Here we search 9 crystals of space group P2_1/m that contain carbon for one whose formation energy comes to 0.6156 eV/atom within 0.0600 eV/atom. Calculations with PET-OMAD-S in UPET 0.3.1 are run for one candidate at a time.

Before starting, it helps to look at the mean nearest-neighbour distance of the candidates, which earlier calculations have already provided.

| candidate | mean nearest-neighbour distance (Å) |
|---|---|
| ZrTa2C3 | 2.232 |
| HfTa2C3 | 2.229 |
| Hf3CN2 | 2.245 |
| Ta3VC4 | 2.153 |
| Ge3C | 2.114 |
| Nb4CN | 2.163 |
| Ti2SiC | 2.155 |
| Si3C | 2.016 |
| Si2CN4 | 1.576 |

Earlier results for crystals of space group P2_1/m that contain carbon show that those with a larger mean nearest-neighbour distance mostly have a lower formation energy. We used this to guide our choice of candidates.

The calculation for Ta3VC4, the first candidate, gives -0.6255 eV/atom.

That lies below the target, so we move to Si3C, which has a smaller mean nearest-neighbour distance of 2.016 Å. The calculation gives 0.6018 eV/atom.

That matches the target of 0.6156 eV/atom, and so this crystal is the one sought. The search took two runs in total.